We look among 9 crystals of space group R3m for one with a minimum direct gap of 2.7 eV, within 0.1 eV. The minimum direct gap is calculated for one candidate at a time, with LDA in FLEUR. The structures come from an earlier relaxation with PBEsol.

Below, each candidate appears with its known mean atomic mass.

| candidate | mean atomic mass (u) |
|---|---|
| Cd4Te3Se | 113.9 |
| CaZnTeSe | 78.0 |
| AlBN2 | 16.5 |
| CdSnSe2 | 97.3 |
| KNbO3 | 36.0 |
| CdZnS2 | 60.5 |
| AlInP2 | 50.9 |
| GaAlN2 | 31.2 |
| GaBP2 | 35.6 |

This trend holds for crystals of space group R3m in earlier results: a higher mean atomic mass mostly means a smaller minimum direct gap. It guides the next choice.

1. The search begins with AlBN2, which gives 3.9 eV.
2. Too high, so a crystal with a higher mean atomic mass is tried: AlInP2, at 50.9 u, which gives 1.4 eV.
3. The last two results suggest, by a linear estimate, a mean atomic mass of about 33.0 u. GaAlN2 is closest among those left, at 31.2 u. It yields 2.7 eV.

This is the crystal sought. In total, three runs were made.